At which pressure does Ga5AsP4 (R3m) attain a volume per atom of 20.61 Å³, to within 0.02 Å³? This was determined from MACE-MPA-0+D3(BJ) calculations performed with MACE. Calculations are available only at the following settings: 0, 0.5, 1 and 2 GPa.

We began at 0 GPa, which yields 20.74 Å³. It is known that pressure lowers the volume per atom. As the value so far was too high, the search moved to 1 GPa, where the result was 20.49 Å³. A straight line through the last two runs reaches the target at about 0.52 GPa. The nearest available setting, 0.5 GPa, gives 20.61 Å³. This lies within the tolerance of the target value, and the search therefore stops here.

The table below summarizes all runs described above, in chronological order.

| pressure (GPa) | volume per atom (Å³) |
|---|---|
| 0 | 20.74 |
| 1 | 20.49 |
| 0.5 | 20.61 |